## Crystals of the CdI2 type screened for a given Fermi velocity

Calculations with LAK in VASP 6.6.1 were run one candidate at a time to find which of 8 crystals of the CdI2 type had a Fermi velocity of 7.16 ×10⁵ m/s, within 0.20 ×10⁵ m/s. The geometries came from an earlier relaxation with PBEsol.

The table below gives the mean atomic mass of every candidate, which was known beforehand.

| candidate | mean atomic mass (u) |
|---|---|
| VCo2 | 56.3 |
| In2Au | 142.2 |
| Nb2C | 65.9 |
| W2C | 126.6 |
| V2C | 38.0 |
| NbCo2 | 70.3 |
| MnCo2 | 57.6 |
| Ta2C | 124.6 |

Previous results for crystals of the CdI2 type pointed to a higher Fermi velocity in those with a higher mean atomic mass, and this served as the guide for the search.

We started with Ta2C, which gave 5.51 ×10⁵ m/s.

Because the last result was too low, In2Au, with a higher mean atomic mass of 142.2 u, was calculated next and gave 11.69 ×10⁵ m/s.

From the last two results, a linear estimate pointed to a mean atomic mass of about 129.3 u. Among the remaining candidates, W2C was closest, with 126.6 u, and its result was 7.28 ×10⁵ m/s.

This crystal met the requirement, and no further candidates were checked.